The target was a mean nearest-neighbour distance of 2.0822 Å for ZnCdO2 (I4_1/amd), within 0.0010 Å, reached by varying the pressure. The calculations used r2SCAN in VASP. Runs were possible only at 0, 2.5, 5 and 10 GPa.

Run 1 was made at 0 GPa and gave 2.0964 Å. It is known that pressure usually brings the atoms closer together. Because the current value was too high, 5 GPa was chosen next. It gave 2.0822 Å. This was close enough to 2.0822 Å to end the search. In total it took two runs.